# Choosing the biaxial strain in the (0001) plane for HfS2 (CdI2 type) to reach a set band gap

For HfS2 (CdI2 type), the aim is a band gap of 1.036 eV within 0.010 eV. The biaxial strain in the (0001) plane is varied, and each setting is calculated with r2SCAN in Quantum ESPRESSO. These calculations start from structures that had previously been relaxed with PBE+D3(BJ). The calculations are restricted to the following settings: -1.5, 0, +1.5 and +3 %.

The first run, at 0 %, gives 0.951 eV.

That result is too low. To see which direction raises it, a second run is made at +3 %, giving 1.105 eV.

A straight line through the last two runs reaches the target at about +1.7 %. The nearest available setting is +1.5 %, which gives 1.031 eV.

The result is close enough to the target of 1.036 eV, and the search stops after three runs.

The runs are gathered below in the order they were performed.

| strain (%) | band gap (eV) |
|---|---|
| 0 | 0.951 |
| 3 | 1.105 |
| 1.5 | 1.031 |